Which of the crystals that contain hafnium comes closest to the wanted mean nearest-neighbour distance

The search concerns 10 crystals that contain hafnium. The aim is to find one with a mean nearest-neighbour distance of 2.1877 Å ± 0.0300 Å, calculating the candidates one at a time with r2SCAN in the unnamed code.

Known values of mean atomic mass for the candidates are listed below.

| candidate | mean atomic mass (u) |
|---|---|
| Hf3Nb3C4 (P3m1) | 86.2 |
| HfTi3O8 (Pm) | 37.5 |
| HfNb2N3 (I4/mmm) | 67.7 |
| HfV2C3 (P-3m1) | 52.7 |
| Hf2NbCN2 (P3m1) | 81.7 |
| HfRhBi (half-Heusler) | 163.5 |
| HfTaCN (P3m1) | 96.4 |
| Sr2ZrHfO6 (P4/mmm) | 54.1 |
| Hf3GeO8 (Immm) | 61.3 |
| ScHfCu2 (P4/mmm) | 87.6 |

In earlier results for crystals that contain hafnium, the mean atomic mass and the mean nearest-neighbour distance mostly rise together: a higher mean atomic mass comes with a larger mean nearest-neighbour distance. The search uses this. The first candidate is HfTaCN. Its mean nearest-neighbour distance comes out as 2.2270 Å. This is too high, so a crystal with a lower mean atomic mass is next: Hf3Nb3C4, with 86.2 u. It gives 2.2036 Å. The target was 2.1877 Å. This crystal meets it within the tolerance, so the search stops here.